## Pressure as a control parameter for the mean nearest-neighbour distance of NiCu2Se3 (P-6m2)

The target is a mean nearest-neighbour distance of 2.3251 Å for NiCu2Se3 (P-6m2), within 0.0030 Å. The corresponding pressure is located by a sequence of PBE calculations in VASP. The set of settings at which runs are possible is limited to 0, 1.5, 3, 4.5 and 6 GPa.

At 0 GPa, the first calculation yields 2.3677 Å. The current value is too high. It is known that pressure usually brings the atoms closer together. The search therefore moves to 3 GPa, which yields 2.3387 Å. Linear estimation from the last two results places the target near 4.4 GPa. The closest setting available is 4.5 GPa, where the value is 2.3263 Å. With this result inside the tolerance, the search ends.